There are 11 crystals of space group Amm2 to choose from, and the goal is a maximum zone-centre phonon frequency without LO shift of 424 cm⁻¹ within 30 cm⁻¹. Candidates are calculated in turn with PET-MAD-S 1.6 in UPET 0.3.1. For each candidate, the mean nearest-neighbour distance from earlier calculations is as follows.

```
candidate   mean nearest-neighbour distance (Å)
Ti3VSi8                                  2.4627
Ta2MoCN2                                 2.0589
V2Si3Ge                                  2.5572
Sc2Ga3InN6                               2.0811
Al3BSb4                                  2.4945
TaWMoAs3                                 2.5696
In5PS4Cl2                                2.5672
Ta2NbAsO10                               1.8104
WMoSi2Ge2                                2.6162
BeCd2                                    2.5699
W3MoO12                                  1.8071
```

Earlier results for crystals of space group Amm2 show that those with a larger mean nearest-neighbour distance mostly have a lower maximum zone-centre phonon frequency without LO shift. That guides the choice of the next candidate.

I started with Sc2Ga3InN6 and got a maximum zone-centre phonon frequency without LO shift of 693 cm⁻¹. That is too high, so the next pick has a larger mean nearest-neighbour distance: Al3BSb4, with 2.4945 Å. It gives 467 cm⁻¹. A straight line through the last two results puts the target at a mean nearest-neighbour distance of about 2.5732 Å. Of the remaining candidates, BeCd2 comes closest with 2.5699 Å, and it gives 459 cm⁻¹. The last result lies above the target. Going to a larger mean nearest-neighbour distance, the choice is WMoSi2Ge2 with 2.6162 Å, giving 364 cm⁻¹. After four runs, the search ends without a match. Going by the results so far and the rule that guided the search, the crystal we want should have a mean nearest-neighbour distance between 2.5699 Å and 2.6162 Å, but none of the untried candidates falls in that window. The closest result was that of BeCd2, at 459 cm⁻¹.